# The band gap of CsRbO (half-Heusler) as a function of the biaxial strain in the (001) plane

Calculations with HSE06@PBE in GPAW 26.7.0 are used to find a biaxial strain in the (001) plane for CsRbO (half-Heusler). At that setting, the band gap should equal 3.14 eV within 0.01 eV. The structures used here come from an earlier relaxation with PBEsol. The choice of setting is limited. A run can be made at -1.5, -1, -0.5 and 0 % only.

The first setting is 0 %. It gives 3.08 eV.

The value from the first run is too low. That run used the outermost setting, so nothing lies further in that direction. We therefore turn to −0.5 %, and obtain 3.11 eV.

On a linear estimate, the target lies at about −1.00 %. The nearest setting we can use is −1 %. There the value is 3.14 eV.

That value falls within the tolerance, and the search stops here.